Among 9 crystals that contain platinum, a crystal with a density of 5.51 g/cm³, within 0.40 g/cm³, is sought. Each density comes from an SG4 calculation in VASP, done one candidate after another.

For every candidate, the mean atomic mass is known in advance:

| candidate | structure | mean atomic mass (u) |
|---|---|---|
| Al6Pt5Ru | C2/m | 103.2 |
| CuPt7 | Fm-3m | 178.6 |
| Ti2Al2NiCu2Pt | P-4m2 | 66.3 |
| CdPt3 | Cu3Au type | 174.4 |
| HfAu7Pt | Imm2 | 194.7 |
| Al5Pt | I4/mcm | 55.0 |
| AlInPt6 | P4/mmm | 164.0 |
| PtSnTe4 | P2/m | 137.4 |
| AlPt | P4/mmm | 111.0 |

In earlier results for crystals that contain platinum, crystals with a higher mean atomic mass mostly show a higher density, and the candidates are chosen accordingly.

1. For the first candidate, CdPt3, the result is 18.41 g/cm³.
2. Since the result is too high, Al5Pt is chosen for its lower mean atomic mass (55.0 u). It gives 5.49 g/cm³.

Here the result falls within the tolerance, identifying this crystal as the one looked for.